### Log: density of TaAlO4 (I-4m2) as a function of biaxial strain in the (001) plane

Target for TaAlO4 (I-4m2): a density of 6.769 g/cm³, within 0.008 g/cm³. I change the biaxial strain in the (001) plane and calculate each setting with PET-MAD-S 1.6 in UPET 0.3.1. The settings open to me are -3, -2, -1 and 0 %, and nothing else.

At 0 % the result is 6.612 g/cm³.

Result is too low. From physics, stretching a crystal usually lowers its density. Next I ran −1 %, and it gave 6.669 g/cm³.

By a straight line through the last two results, the target lies at about −2.8 %. I ran the nearest setting, −3 %, and got 6.764 g/cm³.

Good enough: the result is within tolerance, and I made three runs in total.